# Finding the share of In replaced by Tl that gives In4CdAs4Se (R3m) a chosen lattice parameter c

For In4CdAs4Se (R3m), we search for the share of In replaced by Tl that brings the lattice parameter c to 54.660 Å, accepting any result within 0.050 Å. All runs use PBE in the unnamed plane-wave code. Runs are available at 0, 25, 50, 75 and 100 % and at no other settings.

A first calculation at 50 % returns 54.220 Å. This is too low. With a single run we cannot tell which direction to move, so a second run is made at 0 %. It gives 53.659 Å.

The linear estimate from the last two runs is about 89 %. The nearest setting we can use is 100 %, and it gives 54.665 Å. With 54.665 Å at 100 %, the target is met, and the search ends after three runs.